## Picking a crystal by its minimum direct gap among crystals that contain gallium

The goal: among 9 crystals that contain gallium, find a minimum direct gap of 1.615 eV. Within 0.070 eV is fine. The minimum direct gap comes from PBEsol+D3, run in SIESTA, candidate by candidate. The structures weren't relaxed with the same method. That was done beforehand with PBEsol.

For each candidate we already know the mean atomic mass. Here it is:

```
candidate          mean atomic mass (u)
AlGa5As4P2 (R3)                    61.4
AlGaTe3 (Cm)                       95.9
AlGa2InO6 (P-3m1)                  37.7
Al3Ga2Sb4As (R3m)                  78.2
GaAlAs2 (P-4m2)                    61.6
Al2GaAsP2 (Cm)                     43.4
AlGa2N3 (I-4m2)                    34.7
Al2GaIn2P5 (R3m)                   50.8
Ga5InAs6 (R3)                      76.1
```

Earlier results on crystals that contain gallium tell us something. Mean atomic masses and minimum direct gaps mostly move in opposite directions there. A higher mean atomic mass points to a smaller minimum direct gap. That guides the search. Start with Al2GaIn2P5. It comes out at 1.146 eV. The value is too low, so we move to a lower mean atomic mass. We take AlGa2InO6 (37.7 u) and get 2.167 eV. Linear estimate: a mean atomic mass of about 44.8 u. Closest remaining: Al2GaAsP2, at 43.4 u. Value: 1.597 eV. That is close enough to 1.615 eV. We are done after three runs.